Strain along [001] under uniaxial stress required for a target mean nearest-neighbour distance in MnFe2 (C2/m)

The task is to find the strain along [001] under uniaxial stress at which the mean nearest-neighbour distance of MnFe2 (C2/m) reaches 2.391 Å, within 0.001 Å. This is determined by calculations with PBEsol in VASP. Runs are limited to -2.4, -1.2, 0, +1.2 and +2.4 %.

The first run, at +2.4 %, gives 2.417 Å. Stretching a crystal usually moves its atoms apart, and the value so far is too high. The next run accordingly uses +1.2 % and yields 2.416 Å. Direction correct, step insufficient. The next run at 0 % gives 2.415 Å. The target has not yet been reached in this direction, and -2.4 % is tried next. The result is 2.391 Å. The result is within the tolerance, so no further runs are needed. Total: four runs.